**AlAs (zinc blende): setting the mean nearest-neighbour distance through the choice of biaxial strain in the (001) plane**

The question is at which biaxial strain in the (001) plane the mean nearest-neighbour distance of AlAs (zinc blende) reaches 2.427 Å, within 0.002 Å. I approached it with PBEsol calculations in GPAW. Please keep in mind that only -4.5, -3, -1.5 and 0 % can be computed. Intermediate settings are not accessible.

At 0 %, the calculation gives 2.462 Å.

Because stretching a crystal usually moves its atoms apart, and the current value is too high, the appropriate next step is -3 %. The run there gives 2.437 Å.

Linearly, the target would be reached at about -4.2 %. The nearest setting available is -4.5 %, and it yields 2.426 Å.

This lies within the tolerance, so the search ends here.